At which number of layers does the effective electron mass of CdCl2 (R-3m) come to 0.896 mₑ, within 0.040 mₑ? This is answered by PBEsol+D3(BJ) calculations carried out in GPAW. Structures relaxed beforehand with r2SCAN+D3(BJ) were used. Results can be obtained at 1, 2, 3 and 5 layers and at no intermediate or additional settings.

A first run is made at 5 layers, giving 0.617 mₑ. A result below the target was obtained at the very first setting, which lay at one end of the range. Only one direction was therefore left open, and 3 layers was run next, giving 0.725 mₑ. Since the target has not yet been reached in this direction, 1 layer is taken next, with the result 1.341 mₑ. The target lies between the results at 1 layer and 3 layers, so 2 layers is tried next. It gives 0.877 mₑ. The target of 0.896 mₑ is thus met within the tolerance, and the search is concluded after four runs.